Selection of a crystal by maximum zone-centre phonon frequency without LO shift from crystals of space group Cmmm

Among 11 crystals of space group Cmmm, a crystal with a maximum zone-centre phonon frequency without LO shift of 716 cm⁻¹, within 20 cm⁻¹, was sought by calculating the maximum zone-centre phonon frequency without LO shift of one candidate after another with PET-OMat-S in UPET.

The candidates are listed below together with their known mean atomic masses.

```json
[
  {"candidate": "InAsO4", "mean atomic mass (u)": 42.3},
  {"candidate": "YIr2ReSi2", "mean atomic mass (u)": 119.3},
  {"candidate": "CoNi9Pt2", "mean atomic mass (u)": 81.4},
  {"candidate": "ZrHfCo4Si4", "mean atomic mass (u)": 61.8},
  {"candidate": "Ni3PtSi8", "mean atomic mass (u)": 49.7},
  {"candidate": "HfTi2WO8", "mean atomic mass (u)": 48.8},
  {"candidate": "Fe2Co3Pt", "mean atomic mass (u)": 80.6},
  {"candidate": "FeCoNi2", "mean atomic mass (u)": 58.0},
  {"candidate": "MnNi2Pd2Pt3", "mean atomic mass (u)": 121.3},
  {"candidate": "Al4NiCuIr2", "mean atomic mass (u)": 76.8},
  {"candidate": "MnFe2Co", "mean atomic mass (u)": 56.4}
]
```

In earlier results for crystals of space group Cmmm, the maximum zone-centre phonon frequency without LO shift mostly falls as the mean atomic mass rises, and this relation guided which candidate came next. For Al4NiCuIr2, the first crystal calculated, the maximum zone-centre phonon frequency without LO shift is 385 cm⁻¹. As the value is below the target, InAsO4 is chosen next for its lower mean atomic mass of 42.3 u, and it gives 729 cm⁻¹. Its result meets the target of 716 cm⁻¹ within the tolerance, which identifies it as the crystal sought.